The question here is which of 10 crystals of four elements has an effective electron mass of 0.30 mₑ, within 0.02 mₑ. The effective electron mass is calculated with r2SCAN in VASP, one candidate at a time.

The following table gives the band gap of the candidates, as found in earlier calculations.

```
candidate    structure  band gap (eV)
ScTi2AuO6        I-42m           1.06
La2TeSO2          C2/m           0.58
NaScHf2O6         Amm2           3.80
Mg6CdTe4Se3        R3m           1.78
AlIn3AsP3         P3m1           1.07
Cd6TeSe4S           Cm           0.86
ScAl2Ag3O6        C2/m           1.98
Mg2ZrHfO6        Fm-3m           1.46
Ti2SnPb3O9        Pmm2           2.53
CaHClO          P6_3mc           6.10
```

Earlier results for crystals of four elements show that those with a larger band gap mostly have a larger effective electron mass. This guides the choice of the next candidate.

The first candidate is Cd6TeSe4S, and its effective electron mass comes out as 0.10 mₑ. Being below the target, this points to a larger band gap, so we try Ti2SnPb3O9 at 2.53 eV. It yields 0.65 mₑ. Following a straight line through the previous two results leads to a band gap of about 1.47 eV, so the next candidate is Mg2ZrHfO6, at 1.46 eV. It gives 0.30 mₑ. This is the crystal that was sought, so the search ends here.